**Finding the pressure at which WPb3O6 (Fm-3m) reaches a chosen minimum direct gap**

This part asks at which pressure the minimum direct gap of WPb3O6 (Fm-3m) comes to 0.59 eV, with a tolerance of 0.02 eV. To answer this, calculations were run with r2SCAN in VASP 6.6.1. Calculations can only be carried out at the following settings: 0, 1.5, 3 and 6 GPa.

The first run, at 0 GPa, gives 0.77 eV. Since the first result was too high and it came from the setting at the very end of the range, the search had to move in the only direction left. This led to 3 GPa, which gave 0.60 eV. The result is within the tolerance, so the search is complete after two runs.